Which share of Ge replaced by Pb gives FeGe (P6/mmm) a density of 9.43 g/cm³, within 0.20 g/cm³? We answer this with PET-OMat-S calculations in UPET 0.3.1. The answer has to come from a fixed set of settings, because runs are possible only at 0, 33.3, 66.7 and 100 %.

We start with 33.3 % and obtain 9.08 g/cm³. That is too low, and one run does not show which way to go, so we try 100 %. It gives 10.81 g/cm³. The target lies between the results at 33.3 % and 100 %, so we run next at 66.7 %, between the two. It gives 10.01 g/cm³. We find no setting within the tolerance. The results for 33.3 % and 66.7 % enclose the target, 9.43 g/cm³, and 33.3 % lies closest at 9.08 g/cm³. Drawing a straight line between the two, we estimate the target at about 46 %.